Here we search for the biaxial strain in the (001) plane that gives TaNbSb2O10 (Pm) a density of 5.868 g/cm³, within 0.020 g/cm³, using PBEsol in VASP 6.6.1. The choice is limited to -2.4, -1.2, 0, +1.2 and +2.4 %, the only settings at which runs can be made.

We start at −1.2 % and get 5.969 g/cm³.

So far the result is too high. We know that stretching a crystal usually lowers its density, so we move to +1.2 % and get 5.776 g/cm³.

From the last two runs, a linear estimate puts the target at about +0.1 %. At 0 %, the nearest available setting, the result is 5.860 g/cm³.

That is close enough to the target of 5.868 g/cm³, and we are done after three runs.